Adjustment of share of Si replaced by Sn toward a set Young's modulus for SiGe (zinc blende)

The target was a Young's modulus of 148.50 GPa for SiGe (zinc blende), within 3.00 GPa, reached by varying the share of Si replaced by Sn. The calculations used LDA in CP2K. Runs were possible only at 0, 25, 50, 75 and 100 %.

The first run, at 25 %, gave 130.46 GPa. The value was below the target. With a single run the direction was unknown, so a second run followed at 75 %, giving 101.40 GPa.

The result moved away from the target. A run on the other side, at 0 %, gave 150.13 GPa. That met the target of 148.50 GPa within the tolerance, which closed the search. By interpolation, the exact target of 148.50 GPa lay at about 2.1 %.

Below is the full sequence of runs, given in the order they were performed.

| share replaced (%) | Young's modulus (GPa) |
|---|---|
| 25 | 130.46 |
| 75 | 101.40 |
| 0 | 150.13 |